Searching crystals that contain cadmium for a target volume per atom

This section searches 9 crystals that contain cadmium for one whose volume per atom is 33.12 Å³, within 0.80 Å³. Each candidate is calculated in turn with PBE+SOC in the unnamed plane-wave code.

The mean atomic mass of each candidate is already known and is listed below.

| candidate | mean atomic mass (u) |
|---|---|
| CdF2 (fluorite) | 50.1 |
| CdTe (rock salt) | 120.0 |
| CdTe (zinc blende) | 120.0 |
| CdSe (wurtzite) | 95.7 |
| SrCd (CsCl type) | 100.0 |
| CdS (zinc blende) | 72.2 |
| CdS (wurtzite) | 72.2 |
| Cd3HgO4 (Pm-3m) | 75.2 |
| CdSe (zinc blende) | 95.7 |

Among crystals that contain cadmium, a higher mean atomic mass has mostly gone with a larger volume per atom in earlier results, and the search uses this as a guide.

Starting with CdF2, the calculation gives 13.72 Å³. This is too low, so a crystal with a higher mean atomic mass is next: SrCd, whose mean atomic mass is 100.0 u. It gives 33.26 Å³. The search ends here, as this crystal is the one that was looked for.